**Strain along [001] under uniaxial stress as a control on the mean nearest-neighbour distance of Li2Te (antifluorite)**

Using PBEsol in VASP, the strain along [001] under uniaxial stress is varied until the mean nearest-neighbour distance of Li2Te (antifluorite) lies within 0.0009 Å of 2.7859 Å. Only the settings -4.5, -3, -1.5 and 0 % were available for the runs.

The first run, at 0 %, gives 2.7918 Å. It is known that stretching a crystal usually moves its atoms apart. With the current value too high, this points to −3 %, and the result there is 2.7794 Å. From a linear estimate through the last two runs, the target lies near −1.4 %, so the next run is at −1.5 %, the closest setting available. It gives 2.7854 Å. That result lies close enough to 2.7859 Å, so no further run is needed.